# Matching a desired effective electron mass within crystals that contain cadmium

Among 8 crystals that contain cadmium, we look for one with an effective electron mass of 0.069 mₑ within 0.003 mₑ. The effective electron mass is calculated for one candidate at a time with PBEsol in VASP 6.6.1. The band gap of each candidate is known from earlier calculations. The values are listed below.

| candidate | structure | band gap (eV) |
|---|---|---|
| ZnCdSe2 | P6_3mc | 0.62 |
| Mg2Zn2CdTe5 | Pm | 1.21 |
| BeCd2HgTe4 | Pmm2 | 0.59 |
| CdSnH2O4 | Pm | 1.05 |
| Zn2CdS3 | I-4m2 | 1.56 |
| Mg2Zn2CdSe5 | R3m | 1.02 |
| SrCaCd4P4 | C2/m | 0.81 |
| Mg2CdN2 | P-3m1 | 0.45 |

Earlier results are available for crystals that contain cadmium. They show that the effective electron mass mostly rises with the band gap, so a larger band gap points to a larger effective electron mass. This guides the selection.

Candidate 1 is Mg2Zn2CdSe5. Its effective electron mass is 0.109 mₑ. The value lies above the target. The next choice is SrCaCd4P4, with a smaller band gap of 0.81 eV. It gives 0.098 mₑ. Too high a result calls for a smaller band gap. The candidate ZnCdSe2, at 0.62 eV, gives 0.068 mₑ. This value is within the tolerance. The search ends with this crystal, after three runs.